### CsNaPdI2Br4 (I-4m2): adjusting pressure to reach a prescribed lattice parameter c

This search seeks the pressure for which CsNaPdI2Br4 (I-4m2) has a lattice parameter c of 8.5743 Å, with a tolerance of 0.0200 Å. Each run is an r2SCAN calculation performed in the unnamed code. Calculations are available only at the following settings: 0, 1.5, 3 and 6 GPa.

Starting at 0 GPa, one obtains 8.8847 Å. The result up to this point is too high. Given that pressure usually shortens the lattice parameters, the setting 1.5 GPa is examined next. It gives 8.7001 Å.

According to a linear estimate based on the last two runs, the target should be met at about 2.5 GPa. At 3 GPa, the nearest setting that can be used, the result is 8.5795 Å. The result lies within the tolerance, so the search is concluded.

The complete set of runs, arranged in the order in which they were made, is given in the table below.

| pressure (GPa) | c (Å) |
|---|---|
| 0 | 8.8847 |
| 1.5 | 8.7001 |
| 3 | 8.5795 |